Maximum zone-centre phonon frequency without LO shift across crystals that contain gallium

There are 11 crystals that contain gallium to choose from. We want one whose maximum zone-centre phonon frequency without LO shift is 420.40 cm⁻¹, to within 20.00 cm⁻¹. The maximum zone-centre phonon frequency without LO shift is calculated for each candidate in turn, with SevenNet at the SevenNet-0 level. Earlier calculations cover the volume per atom of each candidate. The values are collected in this table.

```
candidate,structure,volume per atom (Å³)
GaInTe3,P6_3/mmc,32.976
La2ScGaO6,P-6m2,14.858
YSc2Ga2N5,Immm,11.666
Ga2In5As6P,R3m,27.440
ScGaO3,C2/m,12.161
Ga2In2SbP3,Cm,25.565
Ga3Sb2P,I-4m2,26.423
Ga4Ni3,C2/m,14.510
AlGaIn2S6,R3,20.391
AlGa2P2N,Imm2,17.356
LiTi2GaO6,P4/mmm,11.357
```

In earlier results for crystals that contain gallium, candidates whose volume per atom is larger mostly have a maximum zone-centre phonon frequency without LO shift that is lower. We rely on this when choosing.

First up is AlGaIn2S6, with a maximum zone-centre phonon frequency without LO shift of 334.21 cm⁻¹. Below target. The next choice is AlGa2P2N, with a smaller volume per atom of 17.356 Å³. Its result is 433.15 cm⁻¹. This crystal matches the target within the tolerance. The search is done.